## The density of states near the Fermi level of crystals that contain nickel and the search for a target value

The question is which of 14 crystals that contain nickel reaches a density of states near the Fermi level of 0.97 states/eV per atom, to within 0.04 states/eV per atom. Each candidate is calculated in turn using PBE+D2 in Quantum ESPRESSO 7.5. The calculations used crystal structures that had been relaxed beforehand with PBE.

The following table gives the known mean atomic mass of each candidate.

| candidate | structure | mean atomic mass (u) |
|---|---|---|
| CoNiSi4 | P4/mmm | 38.3 |
| Fe3Ni5 | Pmm2 | 57.6 |
| Al3Ni2 | P-3m1 | 39.7 |
| Al2NiCu | P4/mmm | 44.1 |
| NiPdSiGe | Pmn2_1 | 66.5 |
| Al2NiAg | R3m | 55.1 |
| AlCoNi | P3m1 | 48.2 |
| ZnNi | P4/mmm | 62.0 |
| Ni2SiGe | Pmm2 | 54.5 |
| In3Ni2 | P-3m1 | 92.4 |
| MnCoNiPd | Pmmm | 69.7 |
| Co3Ni3Pd2 | Pm | 70.7 |
| CoNiPdRu | Pmmm | 81.3 |
| MnNi2Sb | Heusler | 73.5 |

The choice was guided by earlier results for crystals that contain nickel, among which those with a higher mean atomic mass mostly also have a higher density of states near the Fermi level. The first candidate is CoNiPdRu, and its density of states near the Fermi level comes out as 1.25 states/eV per atom. Too high, so a crystal with a lower mean atomic mass is tried: Co3Ni3Pd2, at 70.7 u, which gives 1.25 states/eV per atom. Because this is too high, we move to a lower mean atomic mass and calculate Fe3Ni5, whose mean atomic mass is 57.6 u. This gives 0.99 states/eV per atom. The search stopped here, since this crystal gives the required value within the tolerance.